Which of 15 crystals of space group R3 that contain iodine has a lattice parameter a of 7.560 Å, within 0.020 Å? To answer this, candidates are calculated one after another with PBE+D3(BJ) in VASP. For every candidate, the mean atomic mass is known beforehand, as shown below.

<table>
<tr><th>candidate</th><th>mean atomic mass (u)</th></tr>
<tr><td>InSbI6</td><td>125</td></tr>
<tr><td>LaAsI6</td><td>122</td></tr>
<tr><td>Bi3SbI12</td><td>142</td></tr>
<tr><td>BiSbI6</td><td>137</td></tr>
<tr><td>SnPbI6</td><td>136</td></tr>
<tr><td>SbAsI6</td><td>120</td></tr>
<tr><td>TiPbI6</td><td>127</td></tr>
<tr><td>LaYI6</td><td>124</td></tr>
<tr><td>YBiI6</td><td>132</td></tr>
<tr><td>AsPI6</td><td>108</td></tr>
<tr><td>YSbI6</td><td>122</td></tr>
<tr><td>ScSbI6</td><td>116</td></tr>
<tr><td>ZrZnI6</td><td>115</td></tr>
<tr><td>Sc2I3Br3</td><td>89</td></tr>
<tr><td>BiSb3I12</td><td>131</td></tr>
</table>

The next candidate was chosen using a trend from earlier results for crystals of space group R3 that contain iodine: a higher mean atomic mass mostly goes with a larger lattice parameter a.

The first calculation, for YBiI6, gives 7.495 Å. Too low, so a crystal with a higher mean atomic mass is tried: SnPbI6, at 136 u, which gives 7.565 Å. The result matches the target of 7.560 Å within the tolerance, so this crystal is the one sought.